This search looks for the biaxial strain in the (001) plane that gives GaAlAs2 (P-4m2) a strain normal to the plane of 0.7 %, allowing 0.1 %. All runs are done in UPET with PET-OMat-S. The available settings are restricted to -1.6, -0.8, +0.8 and +1.6 %.

Starting point: -1.6 %, with a result of 1.4 %. So far the result is too high. It is known that a crystal that is stretched in a plane usually gets thinner across it. The next setting is therefore +0.8 %, and it yields -0.7 %.

A straight line through the two latest results gives about -0.80 %. The nearest setting that can be used is -0.8 %. It gives 0.7 %. The result matches 0.7 % within the tolerance. The search ends here.